The task: find, among 13 crystals of space group Pm, a crystal whose maximum zone-centre phonon frequency without LO shift equals 795.9 cm⁻¹ to within 30.0 cm⁻¹. PBEsol calculations in the unnamed code handle one candidate at a time. We start from the bulk modulus of the candidates, which earlier calculations provide and the following table shows.

```
candidate,bulk modulus (GPa)
TaNbV2O10,142.9
Zr2TiPtSi4,153.0
Si7SnC8,208.0
Si7PbC8,201.5
Si4GeSnN8,198.7
In2AsP,60.5
HfTi2MoSi4,171.0
Ta2WCN2,331.1
ZrSi2GeO8,249.0
Al3Ga2InSb6,51.0
Si7GeC8,217.7
Al2Ga4P3N3,114.4
Al2Ga4As3P3,77.6
```

Earlier results on crystals of space group Pm guide the search. In that group, crystals whose bulk modulus is higher mostly have a higher maximum zone-centre phonon frequency without LO shift.

The first candidate is TaNbV2O10, and its maximum zone-centre phonon frequency without LO shift comes out as 976.1 cm⁻¹. Since the value is too high, we choose Al2Ga4As3P3, with a lower bulk modulus of 77.6 GPa, and obtain 419.2 cm⁻¹. A linear estimate from the last two results suggests a bulk modulus of roughly 121.8 GPa. The closest remaining candidate is Al2Ga4P3N3 (114.4 GPa), which yields 673.5 cm⁻¹. The results so far and the search rule put the bulk modulus of the wanted crystal between 114.4 GPa and 142.9 GPa. No untried candidate falls in that range, so the search ends without a match. The closest result belongs to Al2Ga4P3N3, with 673.5 cm⁻¹.